**What pressure gives NaCl (rock salt) the minimum direct gap we are after**

You wanted to know what pressure brings the minimum direct gap of NaCl (rock salt) to 5.5 eV, give or take 0.1 eV. I ran PBEsol calculations in VASP 6.6.1 to find out. I should mention that I'm limited to 0, 2, 4, 6 and 8 GPa, and runs at any other setting aren't possible.

A first calculation at 2 GPa came out at 5.3 eV. This falls short of the target. With only one point it is unclear in which direction to move, so the next run was at 0 GPa, which gave 5.0 eV.

A linear estimate from the last two points puts the target at roughly 3.3 GPa, so the next run was at 4 GPa, the closest available setting, giving 5.5 eV. That falls within the tolerance, so no further runs were needed.